Here the task is to find, among 9 crystals that contain strontium, a crystal whose Debye temperature is 603 K, with a tolerance of 10 K. Each candidate is calculated separately with rigid-ion Morse, running LAMMPS.

The table below lists the mean atomic mass of each candidate, which is already known.

```
candidate,mean atomic mass (u)
SrZnSn2O6 (P4/mmm),48.64
BaSrGe2O6 (P4/mmm),46.62
BaSrO2 (P-3m1),64.24
Ba4SrO5 (I4/m),71.69
BaSrZrSnO6 (F-43m),53.09
SrZrO3 (Pnma),45.37
SrAl2SnO6 (P4/mmm),35.63
Sr2ZrTiO6 (P4/mbm),41.03
Sr2SiGeO6 (P4/mmm),37.19
```

Earlier results tell me that, for crystals that contain strontium, the Debye temperature mostly goes down when the mean atomic mass goes up. This guides which candidate I try next.

Starting with BaSrZrSnO6, I get 536 K. The result is too low. The next candidate should have a lower mean atomic mass, so I take BaSrGe2O6, with 46.62 u, and obtain 570 K. A linear estimate from the last two runs gives a mean atomic mass of about 40.34 u. The closest candidate still available is Sr2ZrTiO6, at 41.03 u, and it comes out at 607 K. That meets the target 603 K within the tolerance, so the search ends with this crystal.